### Finding the share of Zn replaced by Cd that gives ZnTe (zinc blende) a desired density

At which share of Zn replaced by Cd does the density of ZnTe (zinc blende) come to 5.786 g/cm³, within a tolerance of 0.007 g/cm³? To answer this, a series of PBEsol calculations was run in VASP 6.6.1. Calculations are available only at 0, 25, 50, 75 and 100 %, so the answer can be given only in terms of these settings.

A first calculation at 25 % gives a value of 5.773 g/cm³. The result falls short of the target, and because one run gives no indication of direction, a second run at 75 % is needed. It returns 5.821 g/cm³. Drawing a straight line through the two most recent runs places the target at roughly 39 %, so the next run is made at the nearest available setting, 50 %, and gives 5.806 g/cm³. At this point the search stops without success. The results for 25 % and 50 % enclose the target of 5.786 g/cm³, yet these neighbouring settings both miss the tolerance. Of the two, 25 % comes closest with 5.773 g/cm³, and a linear estimate between them puts the target at approximately 35 %.